Searching crystals that contain germanium for a target mean nearest-neighbour distance

Which of 12 crystals that contain germanium had a mean nearest-neighbour distance of 3.054 Å, within 0.030 Å? To find out, we calculated the mean nearest-neighbour distance of one candidate at a time, using r2SCAN in the unnamed code.

To guide the search, we used the mean atomic mass, which was already known for all candidates. The table below gives it.

| candidate | structure | mean atomic mass (u) |
|---|---|---|
| Ge3N4 | P6_3/m | 39.13 |
| TaW3Si4Ge4 | Cm | 94.61 |
| YNbBe2Ge2 | P-3m1 | 57.52 |
| CsGeI3 | R3m | 117.25 |
| VSiGe | P4/nmm | 50.55 |
| CoGe2 | rutile | 68.06 |
| CoPdGe2 | Pmc2_1 | 77.65 |
| Si3GeC2 | P2_1 | 30.15 |
| Ti2MoGe2 | P4/mbm | 67.39 |
| GeB4 | R-3m | 23.17 |
| Ti2V2SiGe | P4mm | 49.72 |
| Si2GePb3C6 | P31m | 68.54 |

We used a trend seen in earlier results for crystals that contain germanium: those with a higher mean atomic mass mostly had a larger mean nearest-neighbour distance. This guided which candidate we picked.

The search started with Ti2V2SiGe. The calculation gave 2.554 Å. We were below the target. Following the rule of thumb, we tried TaW3Si4Ge4, whose mean atomic mass of 94.61 u is higher. The result was 2.634 Å. Too low. We moved to a crystal with a higher mean atomic mass and chose CsGeI3, at 117.25 u. Its result was 3.045 Å. Since this matched the target of 3.054 Å closely enough, we had found the crystal we wanted.